The target for TiNb3O8 (Immm) is a lattice parameter a of 5.9083 Å, within 0.0050 Å. The setting to find is the pressure, and r2SCAN calculations in VASP 6.6.1 are used for it. The available settings are 0, 4, 8 and 16 GPa, and no others.

A first run at 0 GPa comes out at 5.9399 Å. The value so far is too high. Since pressure usually shortens the lattice parameters, the next setting to try is 8 GPa. It gives 5.8827 Å.

The linear estimate from the last two runs is about 4.4 GPa. The closest available setting is 4 GPa, and it gives 5.9110 Å. This meets the target, and we stop.

Here are the runs from this text, listed in order.

```json
[
  {"pressure (GPa)": 0, "a (Å)": 5.9399},
  {"pressure (GPa)": 8, "a (Å)": 5.8827},
  {"pressure (GPa)": 4, "a (Å)": 5.9110}
]
```